**Screening crystals of space group Cmcm for a given volume per atom**

The task is to find, among 11 crystals of space group Cmcm, a crystal whose volume per atom is 17.9 Å³ within 0.9 Å³. Calculations with PBE in the unnamed plane-wave code treat one candidate after another.

The table below gives the known mean atomic mass of every candidate.

```
candidate  mean atomic mass (u)
YIn2N3                     60.1
CsCu2Cl3                   61.1
MgGe2O5                    31.2
Co2Mo3Si3                  61.2
VPO4                       24.3
NbPO4                      31.3
TaPO4                      46.0
TlPbI3                    158.5
InBr                       97.4
ZrCu                       77.4
Cu2O                       47.7
```

Previous work on crystals of space group Cmcm shows that their mean atomic masses and volumes per atom mostly increase together, which guides the selection.

For MgGe2O5, calculated first, the result is 11.0 Å³. The result is below the target. We turn to YIn2N3, whose mean atomic mass is higher at 60.1 u, and obtain 15.9 Å³. A straight line through the last two results puts the target at a mean atomic mass of about 71.9 u. Of the remaining candidates, ZrCu comes nearest, with 77.4 u, and it gives 17.6 Å³. Its value matches the target of 17.9 Å³ within the tolerance, so this is the crystal the search looked for.